The question addressed is which of 13 crystals with the rock-salt structure has a transverse speed of sound of 2.64 km/s, within 0.09 km/s. The transverse speed of sound is calculated one candidate at a time with r2SCAN+D3(BJ) in GPAW.

Earlier calculations provide the mean nearest-neighbour distance of every candidate, as shown below.

```json
[
  {"candidate": "CsCl", "mean nearest-neighbour distance (Å)": 3.47},
  {"candidate": "KCl", "mean nearest-neighbour distance (Å)": 3.10},
  {"candidate": "ZnSe", "mean nearest-neighbour distance (Å)": 2.64},
  {"candidate": "HgTe", "mean nearest-neighbour distance (Å)": 3.03},
  {"candidate": "CuTe", "mean nearest-neighbour distance (Å)": 2.71},
  {"candidate": "SrTe", "mean nearest-neighbour distance (Å)": 3.33},
  {"candidate": "NaF", "mean nearest-neighbour distance (Å)": 2.29},
  {"candidate": "CdS", "mean nearest-neighbour distance (Å)": 2.71},
  {"candidate": "AgCl", "mean nearest-neighbour distance (Å)": 2.75},
  {"candidate": "RbCl", "mean nearest-neighbour distance (Å)": 3.27},
  {"candidate": "NaH", "mean nearest-neighbour distance (Å)": 2.37},
  {"candidate": "CdSe", "mean nearest-neighbour distance (Å)": 2.82},
  {"candidate": "KH", "mean nearest-neighbour distance (Å)": 2.78}
]
```

For crystals with the rock-salt structure, it is known from earlier results that a larger mean nearest-neighbour distance mostly goes with a lower transverse speed of sound. Candidates are chosen with this in mind.

A first calculation was made for KCl, giving 2.32 km/s.

To bring the result up, a candidate with a smaller mean nearest-neighbour distance is needed. The next calculation is for HgTe, with a mean nearest-neighbour distance of 3.03 Å, and gives 1.44 km/s.

With HgTe, the result moved in the wrong direction, contrary to the rule of thumb. The mean nearest-neighbour distance alone is evidently not decisive, and the search was carried on. Since the result was too low, ZnSe was chosen next for its smaller mean nearest-neighbour distance of 2.64 Å. A value of 2.61 km/s was obtained.

Since this crystal meets the target, it is taken as the result of the search, which required three runs.